**Search among crystals of the CsCl type for a target degree of spin polarisation near the Fermi level**

The question was which of 11 crystals of the CsCl type had a degree of spin polarisation near the Fermi level of 101.3 %, within 3.0 %. It was answered by r2SCAN calculations in GPAW, one candidate after another.

For each candidate, the volume per atom from earlier calculations is given here.

| candidate | volume per atom (Å³) |
|---|---|
| VRu | 13.615 |
| ZnCo | 11.743 |
| FePt | 14.305 |
| RuMo | 14.994 |
| NiO | 8.692 |
| GaCo | 11.596 |
| ZrCo | 16.532 |
| TiAg | 17.405 |
| AuIr | 16.108 |
| CoMo | 13.496 |
| MnCo | 11.534 |

In earlier results for crystals of the CsCl type, those with a larger volume per atom mostly had a lower degree of spin polarisation near the Fermi level, and this trend guided the search.

1. The search began with ZnCo, whose degree of spin polarisation near the Fermi level came out as 74.5 %.
2. Since the value was too low, MnCo was calculated next, as its volume per atom of 11.534 Å³ was smaller. The result was 87.1 %.
3. This was too low, so a crystal with a smaller volume per atom came next: NiO, with a volume per atom of 8.692 Å³. It gave 100.0 %.

This crystal satisfied the target within the tolerance, and no further candidates were checked.